The volume per atom of Mn3OF5 (P-1) should come to 12.175 Å³ (tolerance 0.040 Å³). The biaxial strain in the (001) plane is varied, and each setting is calculated with PBEsol in the unnamed code. Runs can be done only at 0, +1.5, +3 and +4.5 %.

The first setting tried is +1.5 %, which gives 12.290 Å³.

Current value too high. As stretching a crystal usually gives it more volume, 0 % is the setting to try now. It gives 12.100 Å³.

Result: no setting found. The target, 12.175 Å³, lies between what 0 % and +1.5 % give. These two are neighbours and both fall outside the tolerance. Of the two, 0 % is closer, at 12.100 Å³. A linear estimate places the target near +0.6 %.